Among 13 crystals that contain cadmium, we are looking for one with a shear modulus of 13.85 GPa, within 0.80 GPa. We compute the shear modulus for one crystal after another, using PBE+D3(BJ) in SIESTA.

From earlier calculations, we already know the mean nearest-neighbour distance of each candidate:

```
candidate   structure  mean nearest-neighbour distance (Å)
CdSe         wurtzite                                 2.66
Na2Cd3Te4       P-43m                                 2.89
Cd2TeSe           R3m                                 2.68
MgCdO2         P4/mmm                                 2.28
MgZnCd2Te4        I-4                                 2.72
Cd2TeSe          P3m1                                 2.68
ZnCdHgSe3        P3m1                                 2.58
ZnCdTe2          P3m1                                 2.71
ZnCdSe2          P3m1                                 2.52
MgCdCl4          C2/m                                 2.55
Cs2CdCl4       I4/mmm                                 2.86
Cs2CdF4        I4/mmm                                 2.45
MgZn3Cd2O6         C2                                 2.02
```

To choose the next candidate, we lean on earlier results for crystals that contain cadmium, which show that those with a larger mean nearest-neighbour distance mostly have a lower shear modulus.

Our first choice is Cd2TeSe (R3m), and we get 11.64 GPa. As the result falls short of the target, CdSe, with a smaller mean nearest-neighbour distance of 2.66 Å, is calculated next and gives 11.84 GPa. With the value below the target, ZnCdHgSe3 is tried next for its smaller mean nearest-neighbour distance of 2.58 Å. The result is 13.77 GPa. So ZnCdHgSe3 is our crystal, with 13.77 GPa, close enough to 13.85 GPa. We needed three runs.